Si3Ge (P3m1): which strain along [0001] under uniaxial stress gives a volume per atom of 20.518 Å³, to within 0.009 Å³? Calculations with Tersoff in LAMMPS should answer this. Calculations are limited to the settings -1.5, -1, -0.5 and 0 %.

Starting at -0.5 % gives 20.579 Å³. -1 % next, because the value is too high and stretching a crystal usually gives it more volume. Result: 20.517 Å³. Inside the tolerance, so search finished. Total: two runs.